The search concerned Al2GaN3 (I-4m2): at which biaxial strain in the (001) plane would its isotopically pure lattice thermal conductivity at 300 K be 134 W/(m K), within 1 W/(m K)? It was carried out with PET-OMat-S+D3(BJ) in UPET. Only the settings -3, -2, -1 and 0 % were open to calculation.

Starting at 0 %, the calculation gave 126 W/(m K). The opening run sat at the limit of the available settings and fell short of the target. With every remaining setting lying on one side, -1 % followed and gave 134 W/(m K). It fell within the tolerance, so the search stopped at this point.